# GeC (P6_3/mmc): the pressure required for a given lattice parameter c

It was to be found at which pressure the lattice parameter c of GeC (P6_3/mmc) comes to 6.7728 Å, within 0.0200 Å. For this, calculations were run with LDA in CP2K 2026.2. Only 0, 0.5, 1, 1.5 and 2 GPa are available as settings for these runs.

The first run, at 0 GPa, gave 7.0350 Å. It is known that pressure usually shortens the lattice parameters. With the current value too high, the search was therefore moved to 1 GPa, where 6.8409 Å was found. A linear estimate from the last two runs puts the target at about 1.35 GPa, so the nearest setting available, 1.5 GPa, was used next. It gave 6.7640 Å. The target of 6.7728 Å is met within the tolerance, so no further runs were needed.